The search described below seeks the pressure at which GePb4C3 (P-4m2) has a volume per atom of 21.26 Å³, within 0.08 Å³, with every run done with r2SCAN in the unnamed plane-wave code. Runs are available at 0, 2, 4 and 6 GPa and at no other settings, which means the setting in question can only be one of these.

Starting at 0 GPa, the calculation gives 21.81 Å³. It is known that pressure lowers the volume per atom. With the current value too high, this pointed the search toward 4 GPa, and the run there gave 20.75 Å³.

A linear estimate from the last two results places the target near 2.1 GPa. The closest setting available is 2 GPa, where the value is 21.24 Å³. This satisfies the tolerance, and the search is complete.